For ZrHfTi2Si4 (Pm), the biaxial strain in the (001) plane was sought at which the in-plane stress equalled 1.993 GPa to within 0.300 GPa. The runs used PBE in Quantum ESPRESSO 7.5. Calculations could be carried out only at -1, -0.5, +0.5 and +1 %.

Starting at +0.5 %, the calculated value was 1.303 GPa. Because more stretching needs more tensile stress, a result that was too low indicated which side to search next. The workflow ran +1 % and obtained 2.604 GPa. No available setting met the tolerance. Settings +0.5 % and +1 % were neighbours whose results bracketed the target of 1.993 GPa, yet both fell outside the tolerance. The closest result, 2.604 GPa, came from +1 %. Linear interpolation between them placed the target at about +0.77 %.